# Determination of the pressure required for a given density of La2ScAlO6 (P4/mmm)

This section determines, by calculation with PBE in VASP, the pressure that gives La2ScAlO6 (P4/mmm) a density of 6.066 g/cm³ to within 0.010 g/cm³. At settings other than 0, 2, 4 and 6 GPa, no runs could be done.

At 0 GPa, the first calculation yields 6.004 g/cm³. It is known that pressure raises the density. With the current value too low, the search therefore moves to 4 GPa, where the result is 6.139 g/cm³. A straight line fitted through the two latest points meets the target near 1.8 GPa. The closest setting available, 2 GPa, yields 6.073 g/cm³. This result is close enough to the target of 6.066 g/cm³, so the search stops here, after three runs in total.